Calculations with PBE in VASP are used to find a pressure for Ta3Cr3W2N4 (P4mm). At that setting, the volume per atom should equal 11.312 Å³ within 0.010 Å³. The choice of setting is limited. A run can be made at 0, 2, 4 and 6 GPa only.

At 0 GPa, the starting point, the value is 11.456 Å³. The current value is too high. We recall that pressure lowers the volume per atom. This points to 4 GPa as the next setting, and the calculation gives 11.311 Å³.

The result is close enough to 11.312 Å³. The search is complete after two runs. An interpolation between the runs places the exact value of 11.312 Å³ at about 3.97 GPa.